For GaN (wurtzite), the strain along [11-20] under uniaxial stress is sought that gives a phonon-limited hole mobility at 300 K across the stress of 116 cm²/(V s) to within 3 cm²/(V s). Each setting is evaluated with r2SCAN in VASP 6.6.1. Mobilities combine HSE06 bands (VASP) with GGA electron–phonon couplings (Quantum ESPRESSO). Because the runs were restricted to -1.2, 0, +1.2 and +2.4 %, intermediate settings are not considered here.

For the first run, at 0 %, the value obtained is 60 cm²/(V s). A second run at +2.4 % serves to find the direction, as the first value is too low. This run yields 117 cm²/(V s). That value is acceptable, and the search is complete.